This section finds, by PBE calculations in VASP, the strain along [010] under uniaxial stress at which the band gap of Sc3AlO6 (Cm) comes within 0.006 eV of 3.684 eV. Calculations are available only at -1.6, -0.8, 0, +0.8 and +1.6 %.

The first run, at -0.8 %, gives 3.655 eV. Below target, direction unknown. A second run at 0 % gives 3.687 eV.

This satisfies the tolerance for the target value 3.684 eV, and the search ends after two runs. Interpolation between the runs puts the exact value of 3.684 eV at about -0.075 %.